**Using strain along [0001] under uniaxial stress to steer NbMoCN (P3m1) toward a chosen Fermi velocity**

At which strain along [0001] under uniaxial stress does the Fermi velocity of NbMoCN (P3m1) reach 3.397 ×10⁵ m/s, within 0.007 ×10⁵ m/s? We answer this with PBEsol calculations in Quantum ESPRESSO. We can only run the calculations at 0, +0.5, +1 and +1.5 %.

The search opens with a run at +1.5 %, which gives 3.316 ×10⁵ m/s.

The value from the first run, made at the extreme setting, is too low. With only one direction left, we take +0.5 % next. The result is 3.399 ×10⁵ m/s. That result is close enough to the target of 3.397 ×10⁵ m/s, and we stop after two runs.